This search looks for the biaxial strain in the (001) plane at which WAs2 (C2/m) has a density of 10.909 g/cm³, within 0.020 g/cm³. Each run uses HSE06 in the unnamed code. Runs are available only at -1, -0.5, 0, +0.5 and +1 %.

The first setting is 0 %. It gives 11.071 g/cm³. So far the result is too high. Because stretching a crystal usually lowers its density, the search moved to +0.5 %. That run gave 10.997 g/cm³. A straight line through the last two runs reaches the target at about +1.09 %. The nearest available setting is +1 %. It gives 10.921 g/cm³. No further runs are needed. The tolerance is met.